Screening of crystals that contain lead for a set band gap

LDA calculations in the unnamed plane-wave code are run one candidate at a time to find which of 10 crystals that contain lead has a band gap of 2.3 eV, within 0.1 eV. Values of the formation energy from earlier calculations are collected below for all candidates.

| candidate | structure | formation energy (eV/atom) |
|---|---|---|
| TiRuPb2O6 | P4/mmm | -1.9489 |
| AuPb2 | I4/mcm | -0.0886 |
| YNbPb2O6 | Fm-3m | -2.5195 |
| BaHf2PbO6 | I4mm | -3.2554 |
| Si2Ge2Sn3Pb | Fmm2 | 0.1721 |
| Si2Pb3C | I-4m2 | 0.9121 |
| Cs2Pb2IBr2Cl3 | Pmm2 | -1.5343 |
| CaZr2PbO6 | Pmm2 | -3.1462 |
| SrTiSnPbO6 | Pmm2 | -2.5924 |
| Sr2RuPbO6 | P4/mmm | -1.9506 |

Among crystals that contain lead, a higher formation energy has mostly gone with a smaller band gap in earlier results. The search uses this as a guide. For the first candidate, Sr2RuPbO6, the result is 0.0 eV. Since the result is too low, BaHf2PbO6 is chosen for its lower formation energy (-3.2554 eV/atom). It gives 3.4 eV. Using a straight line through the last two results, the target formation energy is about -2.8333 eV/atom. Among the remaining candidates SrTiSnPbO6 is closest, at -2.5924 eV/atom, and yields 2.8 eV. Too high. Next comes YNbPb2O6, whose formation energy is higher at -2.5195 eV/atom, and it gives 2.3 eV. This is within the tolerance of the target, so this crystal is the one sought.